Calculations with LDA in VASP are used to find, among 10 crystals that contain gallium, one whose effective hole mass equals 1.65 mₑ within 0.05 mₑ. One candidate is calculated at a time. The table below lists, for each candidate, the band gap obtained in earlier calculations.

```
candidate          band gap (eV)
Lu2GaInO6 (P-6m2)          2.070
Al3GaS6 (R3)               1.806
Al2GaAs3 (I-4m2)           1.253
GaAlP2 (Pmc2_1)            1.279
Lu2AlGaO6 (R3)             3.868
Nb3AlGa2N8 (Pm)            0.451
Al2GaInN4 (P-42m)          2.079
Al3GaO6 (R3)               5.083
Al3GaSe6 (R3)              0.684
YGaBiN3 (P3m1)             0.486
```

In earlier results for crystals that contain gallium, the effective hole mass was mostly larger when the band gap was larger. This tendency is used to select among the candidates.

Al3GaS6 is taken first. Its effective hole mass comes out as 0.64 mₑ. This result is too low. A crystal with a larger band gap is therefore next. This is Lu2AlGaO6, with a band gap of 3.868 eV. It gives 1.63 mₑ. As the result falls within the tolerance, this crystal is the one the search was for.